For CdGeBr6 (single layer), we want to find the share of Br replaced by Cl at which the electron affinity comes to 4.98 eV, within 0.02 eV. We answer this with calculations using PBEsol in VASP. Only the following settings are open to us for calculations: 0, 33.3, 66.7 and 100 %. Any answer must come from one of these.

As a starting point we choose 0 %, and the calculation gives 5.34 eV. With 66.7 %, the next run gives 5.09 eV. We chose this setting because the first run, made at one end of the range, gave a value that was too high, which leaves only the settings on one side. If we draw a straight line through the last two results, it meets the target at roughly 96 %. We take the closest available setting, 100 %, and get 4.97 eV. We have reached 4.98 eV within the tolerance, and the search ends here.